Which of the crystals that contain aluminium reaches the wanted effective electron mass

Among 11 crystals that contain aluminium, the one with an effective electron mass of 0.692 mₑ, within 0.020 mₑ, was sought by calculating one candidate after another with mBJ in VASP. Before these calculations, all structures were relaxed with r2SCAN.

Known from earlier work, the minimum direct gap of each candidate appears in the table below.

| candidate | structure | minimum direct gap (eV) |
|---|---|---|
| Al3GaSe6 | Cm | 1.75 |
| AlCuF4 | P-43m | 1.83 |
| LuHfAlO5 | Amm2 | 5.40 |
| Sc2AlN3 | C2/m | 1.46 |
| AlInS3 | R-3 | 2.72 |
| Al2Ga3InN6 | Cm | 2.72 |
| ScZn4AlO7 | P6_3/mmc | 3.64 |
| AlGaIn2Sb4 | P-4m2 | 0.72 |
| Zn4AlGaO7 | P6_3/mmc | 2.72 |
| NaAlSi2O6 | C2/c | 7.76 |
| YAl2N3 | C2/c | 3.02 |

For crystals that contain aluminium, previous results indicate that the effective electron mass is mostly larger when the minimum direct gap is larger, and the search made use of this. The first calculation, for ScZn4AlO7, gives an effective electron mass of 0.427 mₑ. As the result falls short of the target, LuHfAlO5, with a larger minimum direct gap of 5.40 eV, is calculated next and gives 0.679 mₑ. The value is close enough to 0.692 mₑ to identify this crystal as the one sought, after two runs.